### Screening films with (110) faces for a target ionisation energy

Which of 10 films with (110) faces has an ionisation energy of 2.61 eV, within 0.10 eV? To find out, the ionisation energy is calculated with r2SCAN+D4 in VASP, one candidate at a time. Before these calculations, the crystal structures were relaxed with r2SCAN. From earlier calculations, the band gap of each candidate is already known:

\begin{tabular}{lrrr}
\hline
candidate & crystal structure & film & band gap (eV) \\
\hline
RbBr(110) & rock salt & 14.9 Å & 4.4 \\
SiO2(110) & rutile & 14.8 Å & 4.7 \\
KCl(110) & CsCl type & 13.2 Å & 5.1 \\
NaHS(110) & P2\_1/m & 8.7 Å & 3.9 \\
MgO(110) & rock salt & 6.0 Å & 2.6 \\
Ca2AuN(110) & Cmcm & 3.4 Å & 0.8 \\
HgCdTe2(110) & Pmc2\_1 & 11.9 Å & 1.1 \\
Li2SiO3(110) & Cmc2\_1 & 4.6 Å & 4.7 \\
LaSO(110) & Cmce & 10.7 Å & 2.2 \\
ZnS(110) & zinc blende & 11.4 Å & 2.9 \\
\hline
\end{tabular}

The search is guided by earlier results for films with (110) faces, in which a larger band gap usually came with a higher ionisation energy. The first candidate is LaSO(110), with an ionisation energy of 3.81 eV. The result is too high. Aiming lower, we pick a candidate with a smaller band gap, namely HgCdTe2(110) with 1.1 eV, and obtain 5.31 eV. The value for HgCdTe2(110) moves the wrong way, showing that more than band gap matters. The search carries on. Since the result is too high, the search turns to Ca2AuN(110), whose band gap is smaller at 0.8 eV. Its result is 2.66 eV. The value lies within the tolerance, which makes this crystal the answer to the search.